This search asks which of 10 crystals that contain sulfur reaches a volume per atom of 12.0 Å³, with a tolerance of 0.4 Å³. The calculations use r2SCAN+rVV10 in the unnamed plane-wave code and treat the candidates one by one.

The table below gives the mean atomic mass of each candidate, a value we already know before the search begins.

```
candidate          mean atomic mass (u)
SnPS3 (Pc)                        49.17
Hg5TeSe3S (Imm2)                 139.95
SnSO4 (Pnma)                      35.79
H3C4S2NO (P-1)                    13.20
HfSn3Se2S6 (C2/m)                 73.74
Mo4Te5S3 (Cm)                     93.17
MnCu2SnS4 (I-42m)                 53.62
AlS (P6_3/mmc)                    29.52
Nb2WMoSe6S2 (Pm)                  83.63
Sn3SeS2 (I4/mmm)                  83.20
```

Earlier work on crystals that contain sulfur shows a trend that helps here, since a higher mean atomic mass tends to come with a larger volume per atom. Following this trend, we can pick the next candidate more sensibly. We begin with Sn3SeS2, whose volume per atom comes out as 25.0 Å³. To bring the value down toward the target, we pick a crystal with a lower mean atomic mass, namely H3C4S2NO with 13.20 u. It yields 12.0 Å³. This crystal therefore meets the target of 12.0 Å³ within the tolerance, and the search stops after two runs.